We search 9 phosphorus interstitials for a defect formation energy of 2.425 eV within 0.090 eV, running SevenNet-l3i5 in SevenNet on one candidate after another. For each candidate, the maximum shift of a host atom is known from earlier calculations and appears in the following table.

```
candidate   crystal structure                                                                     defect  max. shift of a host atom (Å)
Ga2In6As7P                 Pm                                           P interstitial, cell of 33 atoms                          1.016
MoP                   WC type                                           P interstitial, cell of 37 atoms                          0.440
B2AsP                   P-4m2                                           P interstitial, cell of 33 atoms                          0.986
AlGa2PN2                   Cm                                           P interstitial, cell of 25 atoms                          0.695
TaNb5AsP5                  Cm                                           P interstitial, cell of 37 atoms                          1.905
Al2PN                    P3m1   P interstitial, −2% biaxial strain in the (0001) plane, cell of 37 atoms                          1.750
KMgP                   P4/nmm                                           P interstitial, cell of 25 atoms                          1.069
GaP                     I-4m2  P interstitial, +1.2% biaxial strain in the (001) plane, cell of 33 atoms                          0.832
Ga4Sb3P                  Amm2                                           P interstitial, cell of 33 atoms                          1.291
```

Earlier results show a trend within phosphorus interstitials. A larger maximum shift of a host atom mostly comes with a lower defect formation energy, which points to the next candidate.

1. First, the P interstitial in Al2PN yields 0.962 eV.
2. To raise the value, we pick a crystal with a smaller maximum shift of a host atom, the P interstitial in Ga2In6As7P at 1.016 Å. It gives 2.103 eV.
3. A linear estimate places the target at about 0.809 Å in maximum shift of a host atom, so we run the P interstitial in GaP, whose maximum shift of a host atom of 0.832 Å is nearest. The result is 2.472 eV.

This crystal fits the target of 2.425 eV, and the search stops here.